Among 12 crystals of space group Pm-3m, one with a density of 9.31 g/cm³ to within 0.40 g/cm³ was sought. Candidates were calculated one at a time with SCAN in VASP 6.6.1. For each candidate, the known mean atomic mass is given in the following table.

```
candidate  mean atomic mass (u)
Se                         79.0
Lu3TlC                    148.3
Sr3BiN                     97.2
SrPb3O4                    96.7
Mg3PbSe4                   74.5
Ca3PCl3                    36.8
Sc3GaC                     43.3
ScPt3B                    128.2
La3PbC                    127.2
TaO                        98.5
Ge                         72.6
Ca4TeS3                    48.0
```

In earlier results for crystals of space group Pm-3m, a higher mean atomic mass usually came with a higher density. Candidates were selected with this in mind.

The first candidate is Sc3GaC, with a calculated density of 4.02 g/cm³. Since the value falls short, a candidate with a higher mean atomic mass comes next. That is SrPb3O4 (96.7 u), which gives 9.17 g/cm³. Hence this crystal is the one being looked for, and no further candidates need to be examined.